This entry searches 12 crystals of space group Cm that contain selenium for a minimum direct gap of 0.266 eV, allowing a deviation of 0.040 eV. Each candidate is calculated separately with PBE+D3(BJ) in GPAW.

Earlier calculations provide the volume per atom for every candidate. These values are given in the following table.

```
candidate      volume per atom (Å³)
Ga3TeSe2                     26.404
Bi3SbTe4Se2                  31.024
Mo3TeSe4S                    20.023
Ga4In2Se3S3                  24.568
Sc2BiSbTe2Se4                26.511
Mo4Se7S                      19.379
PtSn2Se4S2                   22.784
In2Sb2Te3Se3                 28.146
Ga6Se5S                      24.151
Ga8Te3Se3S2                  26.080
WMoSe3S                      19.104
Ga7InSe4S4                   23.808
```

Within crystals of space group Cm that contain selenium, earlier calculations show that a smaller minimum direct gap mostly accompanies a larger volume per atom. Candidates are chosen with this in mind.

The first calculation concerns Sc2BiSbTe2Se4, and the result is 0.405 eV. As the result exceeds the target, the next candidate should have a larger volume per atom. In2Sb2Te3Se3, with 28.146 Å³, gives 0.289 eV. This value agrees with the target of 0.266 eV within the tolerance, so this crystal is the one sought.